Question: which biaxial strain in the (0001) plane gives WMoSe4 (P-6m2) a band gap of 1.203 eV, to within 0.010 eV? Runs with PySCF 2.15.1 at the HSE06 level settle it. All crystal structures had been relaxed with PBE+D3(BJ) before these calculations. We can run at 0, +1.5, +3 and +4.5 % and at no other setting.

A first calculation at 0 % yields 1.224 eV.

With the first run at an extreme setting and its value too high, the search can only continue to one side. +3 % gives 1.035 eV.

The results at 0 % and +3 % enclose the target. At +1.5 %, between them, we get 1.200 eV.

That matches 1.203 eV within tolerance, so the search stops here, after three runs.